Which of 12 films that contain zinc has an electron affinity of 3.5 eV, within 0.1 eV? The electron affinity is calculated one candidate at a time with LDA in GPAW 26.7.0. Structures were taken from an earlier relaxation with r2SCAN. The following table gives the band gap of every candidate. The values come from earlier calculations.

| candidate | crystal structure | film | band gap (eV) |
|---|---|---|---|
| ZnSn2O3(100) | C2/m | 8.9 Å | 1.92 |
| Mg5ZnO6(010) | Cmmm | 12.7 Å | 2.43 |
| ZnSe(10-10) | P6_3mc | 3.4 Å | 2.14 |
| Zn2AgBO4(100) | I-42m | 7.1 Å | 0.70 |
| ZnS(110) | zinc blende | 7.7 Å | 2.37 |
| ZnCdTe2(11-20) | P3m1 | 4.4 Å | 2.33 |
| MgZn2CdS4(010) | Cm | 9.8 Å | 2.25 |
| MgZn2Te3(11-20) | P3m1 | 8.7 Å | 1.87 |
| ZnHgSeS(11-20) | R3m | 8.1 Å | 1.14 |
| MgZnTe2(11-20) | P3m1 | 8.8 Å | 2.10 |
| CaZn2P2(10-11) | P-3m1 | 6.1 Å | 0.87 |
| ZnO(110) | zinc blende | 11.3 Å | 1.06 |

For films that contain zinc, a larger band gap mostly goes with a smaller electron affinity. The choice of candidate follows this.

MgZnTe2(11-20) is calculated first. The electron affinity is 3.7 eV.

The value is above the target, so we pick a larger band gap. MgZn2CdS4(010) has 2.25 eV and gives 4.2 eV.

For MgZn2CdS4(010), the value moved the wrong way. The band gap is therefore not the only factor. The search goes on. To bring the value down, a crystal with a larger band gap is chosen. This is Mg5ZnO6(010) (2.43 eV), which gives 2.3 eV.

A straight line through the last two results puts the target at a band gap of about 2.32 eV. Of those left, ZnCdTe2(11-20) is nearest, with 2.33 eV. It gives 3.5 eV.

This meets the target of 3.5 eV. The search ends here.